# Screening crystals that contain indium for a target minimum optical phonon frequency

Among 10 crystals that contain indium, we look for one with a minimum optical phonon frequency within 2.0 cm⁻¹ of 51.8 cm⁻¹. Calculations with PET-OMAD-S in UPET are run for one candidate at a time. The table below lists the bulk modulus of every candidate, taken from earlier calculations.

\begin{tabular}{lr}
\hline
candidate & bulk modulus (GPa) \\
\hline
Al2Ga3InN6 (P-4m2) & 175.47 \\
ScInN2 (R3m) & 136.43 \\
In4PN3 (P-43m) & 107.21 \\
InMo6As (Pm-3) & 234.02 \\
GaIn2N3 (P-3m1) & 181.46 \\
InAg6Si (P4/mmm) & 103.95 \\
Na2InAgP2 (P-4m2) & 42.81 \\
HfInPd2 (Heusler) & 150.54 \\
In5Sb3As2 (R3m) & 45.86 \\
In2BP3 (I-4m2) & 85.19 \\
\hline
\end{tabular}

For crystals that contain indium, earlier results show that bulk modulus and minimum optical phonon frequency mostly rise together: a higher bulk modulus usually means a higher minimum optical phonon frequency. The choice follows from this.

First, InAg6Si is calculated. The result is 66.8 cm⁻¹. The result is above the target. We therefore turn to a crystal with a lower bulk modulus, namely In2BP3 (85.19 GPa), and obtain 53.7 cm⁻¹. This is the crystal we were looking for, so the search ends here.